We search 13 crystals of 5 elements for an effective hole mass of 0.697 mₑ, within 0.070 mₑ. Each candidate is calculated in turn with PBEsol in GPAW 26.7.0.

The following table gives the band gap of every candidate. The values come from earlier calculations.

| candidate | structure | band gap (eV) |
|---|---|---|
| Ge2Sn2TeSeS2 | P1 | 0.32 |
| Li4Sc2BiSbS8 | P-1 | 1.09 |
| LuScAlInO6 | R3 | 3.54 |
| Sr2CaGa3Sn3H3 | R3 | 0.36 |
| Rb2K2Al3GaH16 | C2/m | 1.45 |
| Mg2Cd2HgSe4S | Pm | 0.49 |
| MgZn2CdSe3S | Cm | 1.30 |
| TiSi2Ge4SnO16 | Pmm2 | 1.65 |
| CaHfSnPbO6 | Pmm2 | 3.30 |
| CsRbAgBiCl6 | F-43m | 1.54 |
| MgZnCd2Te3S | P1 | 1.07 |
| Cs2SnPbBr3Cl3 | Cmmm | 0.69 |
| Ba4Y2ScSbSe10 | Cm | 0.89 |

For crystals of 5 elements, a larger band gap mostly goes with a larger effective hole mass. The choice of candidate follows this.

1. Sr2CaGa3Sn3H3 is calculated first. The effective hole mass is 0.075 mₑ.
2. The value is below the target, so we pick a larger band gap. MgZn2CdSe3S has 1.30 eV and gives 0.313 mₑ.
3. To bring the value up, a crystal with a larger band gap is chosen. This is TiSi2Ge4SnO16 (1.65 eV), which gives 1.384 mₑ.
4. Linear estimate: a band gap of about 1.43 eV. Nearest candidate left: Rb2K2Al3GaH16, with 1.45 eV. Result: 0.644 mₑ.

This meets the target of 0.697 mₑ. The search ends here.